Using PET-MAD-S 1.6 in UPET 0.3.1, we search for the biaxial strain in the (0001) plane at which the in-plane stress of GaInAsP (R3m) lies within 0.30 GPa of 3.02 GPa. In this exercise the calculations can be carried out only at the settings -2.4, -1.2, +1.2 and +2.4 %, so the answer must be chosen from among these values.

Our first run is made at -2.4 %, and it gives -3.41 GPa. At this stage the value is too low. It is known that more stretching needs more tensile stress, and so the setting +1.2 % should bring the value closer to the target. The run gives 1.51 GPa. Drawing a straight line through the last two results, we expect the target near +2.3 %. We therefore run at +2.4 %, the closest setting available, and obtain 2.90 GPa. So +2.4 % is the answer, with a value of 2.90 GPa, reached after three runs.